### Finding a crystal with a set minimum direct gap among crystals that contain aluminium

Question: which of 13 crystals that contain aluminium reaches a minimum direct gap of 1.10 eV, within 0.09 eV? I compute candidates one by one using LDA in CP2K. Earlier calculations supply the following formation energies for the candidates.

```
candidate          formation energy (eV/atom)
ScAl2N3 (I-4m2)                         -1.76
Al2GaAsN4 (Pm)                          -0.81
Sc3Al2InN6 (C2)                         -1.65
Al2Ga2SbP3 (Pm)                         -0.41
Al2GaBSb4 (Pmm2)                         0.08
Sc3AlInN5 (R3m)                         -1.70
AlInCu2O4 (P2/m)                        -1.75
Sc2AlGaO6 (R3)                          -3.30
Al3GaSe6 (Cm)                           -0.75
AlGa2BP4 (R3m)                          -0.30
AlIn2Sb2P (I-4m2)                       -0.15
ScAlN2 (R-3m)                           -1.96
Al2InBP4 (R3m)                          -0.23
```

I rely on a trend from earlier results for crystals that contain aluminium: those whose formation energy is higher mostly have a minimum direct gap that is smaller. First, AlIn2Sb2P: 0.25 eV. That is too low, so I turn to a crystal with a lower formation energy: Al2GaAsN4, at -0.81 eV/atom. It gives 1.30 eV. Drawing a straight line through the last two points, I expect the target at a formation energy of roughly -0.68 eV/atom. I pick Al3GaSe6 (-0.75 eV/atom) and get 1.16 eV. This crystal meets the target, which ends the search after three runs.